Searching crystals of space group Cm for a target effective hole mass

Among 11 crystals of space group Cm, we seek one whose effective hole mass equals 0.51 mₑ within 0.03 mₑ. The effective hole mass is computed with r2SCAN+D3(BJ)-ATM in the unnamed code, for a single candidate per run. For each candidate, the minimum direct gap is known from previous calculations, as listed here.

```
candidate	minimum direct gap (eV)
B6PN5	2.358
Al2InSb3	1.254
CaMg2ZnCd2Se6	2.078
NbReMoS6	1.128
Bi2Sb2Te3Se3	0.697
YSc2AlN4	1.715
GaIn3Se4	0.871
Sc2AlGaN4	1.908
TaNbAl2O8	4.374
AlGaIn2Sb3As	0.464
Ga7AsP6	1.998
```

For crystals of space group Cm, earlier results indicate that the effective hole mass is mostly larger when the minimum direct gap is larger. The next candidate is chosen with this in mind.

For Al2InSb3, the first candidate, the effective hole mass is 0.16 mₑ.

We are below the target and go to a larger minimum direct gap: the calculation for YSc2AlN4, with a minimum direct gap of 1.715 eV, yields 0.50 mₑ.

The search is complete: this is the crystal we were after, found after two runs.